The aim was to find the biaxial strain in the (100) plane that brings the band gap of Pb3O4 (Pbam) to 0.97 eV, within 0.01 eV. The calculations used PBEsol in VASP 6.6.1. Only the settings -1.5, -0.75, 0, +0.75 and +1.5 % can be computed.

We started at 0 % and obtained 0.90 eV. Since one run alone gives no direction and the value was too low, a second run followed at +0.75 %. It yielded 0.87 eV. Drawing a straight line through the last two results gives about -1.75 % for the target. The closest setting available, -1.5 %, gave 0.97 eV. This lies within the tolerance of the target value. No further runs are needed.